Finding the pressure that gives GeBi2Te2S2 (I-4m2) a set mean nearest-neighbour distance

Task: find the pressure at which the mean nearest-neighbour distance of GeBi2Te2S2 (I-4m2) reaches 2.8411 Å within 0.0050 Å, using r2SCAN+rVV10 calculations in the unnamed plane-wave code. The calculations can be run at 0, 2, 4, 6 and 8 GPa and at no other setting.

At 8 GPa: 2.7820 Å. So far the value is too low, and pressure usually brings the atoms closer together. This points to 4 GPa, giving 2.8205 Å.

A straight line through the last two runs reaches the target near 1.9 GPa. The nearest available setting, 2 GPa, gives 2.8436 Å. This lies within the tolerance. Done after three runs.